The formation energy of crystals that contain niobium and the search for a target value

The question is which of 11 crystals that contain niobium reaches a formation energy of 0.493 eV/atom, to within 0.080 eV/atom. Each candidate is calculated in turn using PBE in VASP.

Values of volume per atom from earlier calculations are collected for all candidates in the following table.

```
candidate   structure  volume per atom (Å³)
NbCuWO6            R3                  12.3
HfTiNb2N4        P2/m                  10.7
TiNb4C2N3        R-3m                  10.8
NbWMo           P-3m1                  16.6
HfNb2Pb3O9     P4/mmm                  13.9
Nb3V3As2          R32                  15.2
NbAlBi             Cc                  22.2
TaNbS5           Imma                  24.9
TiNbAlMo        F-43m                  16.5
HfTa6NbSi8       Amm2                  16.3
NbMn10Bi5        I422                  19.2
```

The choice was guided by earlier results for crystals that contain niobium, among which those with a larger volume per atom mostly also have a higher formation energy.

We start with Nb3V3As2, which gives a formation energy of -0.360 eV/atom. Since the value is too low, the next candidate is NbMn10Bi5, with a larger volume per atom of 19.2 Å³. Its result is 0.484 eV/atom. The search stopped here, since this crystal gives the required value within the tolerance.